Calculations with GFN1-xTB, performed in tblite 0.8.0, are used to locate the strain along [0001] under uniaxial stress at which Si2Ge5Sn (P3m1) has a volume per atom of 24.398 Å³, within 0.008 Å³. Calculations are available only at the following settings: -1.5, -1, -0.5 and 0 %.

Starting at 0 % gives a value of 24.510 Å³. It is well established that stretching a crystal usually gives it more volume. As the current result was too high, the setting −0.5 % was the sensible next choice, and it returned 24.453 Å³. The two latest results, joined by a straight line, suggest about −0.98 %. At −1 %, the closest available value, the calculation gives 24.398 Å³. This meets the target within the tolerance, and three runs were needed in all.